We look for the strain along [0001] under uniaxial stress that brings the volume per atom of BN (wurtzite) to 5.63 Å³, within 0.01 Å³, using LDA calculations in VASP 6.6.1. Only the settings -3, -1.5, 0, +1.5 and +3 % are available for calculation.

At +3 %, the calculation returns 5.93 Å³. The current value is too high. It is known that stretching a crystal usually gives it more volume, so the search shifts to 0 % and finds 5.78 Å³.

Drawing a straight line through the two latest points puts the target near -3.0 %. At -3 %, the nearest setting we can use, the value is 5.63 Å³. This result lies close enough to the target of 5.63 Å³, and the search ends after three runs.